Screening crystals of space group P6_3/mmc that contain phosphorus by bulk modulus

The question is which of 9 crystals of space group P6_3/mmc that contain phosphorus has a bulk modulus of 60.7 GPa, within 3.0 GPa. I calculated the bulk modulus one candidate at a time with PET-OMat-S in UPET 0.3.1. I collected the formation energy of the candidates from earlier calculations in this table:

\begin{tabular}{lr}
\hline
candidate & formation energy (eV/atom) \\
\hline
Li2AgP & -0.51 \\
Sc2BiP & -1.08 \\
MgVP2 & -0.51 \\
Ba3NaP & -0.47 \\
Na3P & -0.35 \\
MgCuP & -0.40 \\
Ti2SnP & -0.82 \\
Nb2BP & -0.80 \\
Li2AuP & -0.61 \\
\hline
\end{tabular}

In earlier results for crystals of space group P6_3/mmc that contain phosphorus, the ones with a higher formation energy mostly had a lower bulk modulus, which is what I used here.

I began with Ti2SnP. Its bulk modulus comes out at 104.5 GPa. This is too high, so a crystal with a higher formation energy is next: Li2AuP, with -0.61 eV/atom. It gives 60.0 GPa. This crystal is the one I was searching for.